Problem: at which biaxial strain in the (001) plane does the effective hole mass of Si3GeO8 (C2) reach 2.432 mₑ, within 0.005 mₑ? I answer this with r2SCAN calculations in VASP 6.6.1. The settings available to me are -1, 0, +1 and +2 %, and nothing in between.

A first run at 0 % yields 2.417 mₑ.

The result falls short of the target. I do not yet know the direction, so I try -1 % next, giving 2.429 mₑ. This satisfies the tolerance, so no further run is needed.